I looked for an ionisation energy of 6.547 eV, within 0.060 eV, among 15 films with (11-20) faces. Each candidate was calculated in turn, using LDA in SIESTA. The structures were relaxed first, with PBEsol. These calculations used them as they were.

The table lists the band gap of every candidate. These values come from earlier calculations.

```
candidate	crystal structure	film	band gap (eV)
Si3SnC4(11-20)	P3m1	8.0 Å	0.233
Si2Ge(11-20)	P-3m1	5.8 Å, H-capped	1.410
MgCdSe2(11-20)	P3m1	8.5 Å	2.104
Mg2SeS(11-20)	R-3m	9.4 Å	0.908
Sc2AlInN4(11-20)	R-3m	6.3 Å	0.696
AlGa2In2P5(11-20)	R3m	6.0 Å	0.483
Zn2Cd3Se2S3(11-20)	R3m	8.1 Å	1.874
ScGa2InN4(11-20)	P3m1	5.0 Å	0.986
GaAlP2(11-20)	P3m1	5.8 Å	1.057
AlGaSbP(11-20)	P3m1	8.2 Å	1.180
LiGaS2(11-20)	P3m1	7.6 Å	1.943
SnPbSeS(11-20)	R3m	4.2 Å	1.274
AlB3N4(11-20)	P3m1	4.0 Å	1.583
ZrZnO3(11-20)	R3c	7.9 Å	3.267
InBSbN(11-20)	R3m	3.6 Å	1.339
```

Earlier results for films with (11-20) faces show that those with a larger band gap mostly have a higher ionisation energy. I used that to pick the next candidate. GaAlP2(11-20) came first, with a result of 5.725 eV. That falls short. A crystal with a larger band gap should help, so I ran LiGaS2(11-20), whose band gap is 1.943 eV. It gave 6.133 eV. The value was too low, so the next candidate needed a larger band gap. MgCdSe2(11-20) has 2.104 eV. Its result was 6.290 eV. The result was below the target. So I went to a larger band gap and chose ZrZnO3(11-20) (3.267 eV). That gave 6.524 eV. That matches 6.547 eV within the tolerance. This is the one. It took four runs.